Search among crystals of space group C2/m that contain oxygen for a target band gap

The question was which of 16 crystals of space group C2/m that contain oxygen came to a band gap of 3.2 eV, within 0.2 eV. Candidates were calculated one after the other with PBE in CP2K. Earlier calculations had given the formation energy for every candidate. These values are listed below.

```
candidate   formation energy (eV/atom)
Mg3ZnO4                          -2.34
ZrO2                             -3.37
Li2O3                            -0.93
Mg4ZrHfO8                        -2.93
Sr2PtSeO6                        -1.51
Sr2SnPbO6                        -1.88
LuAlSi2O7                        -2.96
ZnGeO3                           -1.46
Ti3Bi4O12                        -2.05
Ir3RuO8                          -0.89
Sc2O3                            -3.43
ZrSiSn2O8                        -2.12
Si3CO8                           -1.65
Lu2Sn2O7                         -2.31
Li3AlGa2O6                       -2.20
Mg2Zn3O5                         -1.78
```

The next candidate was chosen using earlier results for crystals of space group C2/m that contain oxygen, in which a higher formation energy mostly came with a smaller band gap.

Started with Li2O3, which gave 0.0 eV. The last result was below the target. Next was Mg3ZnO4, chosen for its lower formation energy of -2.34 eV/atom, and it gave 3.1 eV. That matched the target of 3.2 eV within the tolerance, and the search among crystals stopped here.